## Hf5CN4 (I4/m): solving for the share of N replaced by P at a given formation energy

For Hf5CN4 (I4/m), which share of N replaced by P brings the formation energy to −1.2762 eV/atom, within 0.0080 eV/atom? Each trial is an r2SCAN calculation in VASP. The available settings are 0, 25, 50, 75 and 100 %. There are no runs at any other setting.

We start at 25 %. That gives −1.5448 eV/atom. 75 % next, since the result is too low and a single run shows no direction. It gives −1.2955 eV/atom.

Right direction, too short a step. So we go on to 100 %, which gives −1.2764 eV/atom. That is close enough to −1.2762 eV/atom, within the tolerance, so the search ends after three runs.

The table below repeats each run from the text above, in chronological order.

| share replaced (%) | formation energy (eV/atom) |
|---|---|
| 25 | −1.5448 |
| 75 | −1.2955 |
| 100 | −1.2764 |